Step by step: reaching a chosen ionisation energy in SiGeSn2Se8 (single layer) by changing the biaxial strain in its plane

Here we search for the biaxial strain in its plane that gives SiGeSn2Se8 (single layer) an ionisation energy of 6.025 eV, with a tolerance of 0.020 eV, by running PW91 calculations in GPAW 26.7.0. Runs are available at 0, +1.2, +2.4 and +4.8 % and at no other settings.

Our starting point is 0 %, which gives 5.799 eV.

The value from the first run, made at the end of the range, is too low. The remaining settings all lie on one side, so +2.4 % comes next. It yields 6.016 eV. That is within the tolerance, and no further runs are needed.